### Finding the share of In replaced by Al that gives GaInAs2 (P-4m2) a set lattice parameter b

The task: find the share of In replaced by Al that gives GaInAs2 (P-4m2) a lattice parameter b of 5.89 Å, within 0.01 Å. We calculate with MACE-MPA-0+D3(BJ) in MACE 0.3.16. Only a fixed set of settings is available: 0, 33.3, 66.7 and 100 %.

Run one uses 100 % and yields 5.68 Å.

With the first run placed at the extreme end of the range and its result too low, the search could only move in one direction. 66.7 % was therefore tried next, giving 5.75 Å.

The last two runs give a linear estimate of about 0 %. We choose 0 %, the closest setting, and find 5.88 Å.

We are within the tolerance now, and the search stops after three runs.